Locating a target bulk modulus among crystals of four elements

The question is which of 11 crystals of four elements has a bulk modulus of 33 GPa, within 5 GPa. The bulk modulus is calculated for one candidate at a time with SevenNet-0+D3(BJ) in SevenNet 0.13.0.

For each candidate, the mean nearest-neighbour distance is already known from earlier calculations:

| candidate | mean nearest-neighbour distance (Å) |
|---|---|
| Al2GaInS6 (R3) | 2.386 |
| HfSn3SeS7 (Pm) | 2.570 |
| ZrSn2PbO8 (Cmm2) | 2.097 |
| Ca3Ga2Cl2O5 (I4/mmm) | 2.217 |
| NaLiTa2O6 (R3) | 1.987 |
| TaPbSbO6 (F-43m) | 2.075 |
| CuBSeS (P-4) | 2.063 |
| Cs4TaBiF12 (P-3m1) | 2.296 |
| ZnBe2Cd3O6 (P1) | 1.825 |
| AlGa4InAs6 (Cm) | 2.468 |
| KNaNb2O6 (R3) | 2.032 |

Among crystals of four elements, a larger mean nearest-neighbour distance has mostly gone with a lower bulk modulus in earlier results. The choice of candidates follows this trend.

A first calculation, for Al2GaInS6, yields a bulk modulus of 89 GPa.

With the result too high, HfSn3SeS7 is chosen for its larger mean nearest-neighbour distance of 2.570 Å. It yields 32 GPa.

After two runs, HfSn3SeS7 reaches 32 GPa and so meets the target of 33 GPa.